Reaching a target mean nearest-neighbour distance in Si2CN4 (Aea2) by adjusting the biaxial strain in the (001) plane

The question is at which biaxial strain in the (001) plane the mean nearest-neighbour distance of Si2CN4 (Aea2) reaches 1.5167 Å, within 0.0009 Å. Calculations with GFN1-xTB in tblite are used to answer it. Calculations are available only at -1, 0, +1 and +2 %.

The first setting tried is 0 %. It gives 1.5101 Å. So far the value is too low. The relevant fact is that stretching a crystal usually moves its atoms apart. Accordingly, +1 % is tried next. Its result is 1.5162 Å. The target of 1.5167 Å is thus met within the tolerance. The search ends after two runs.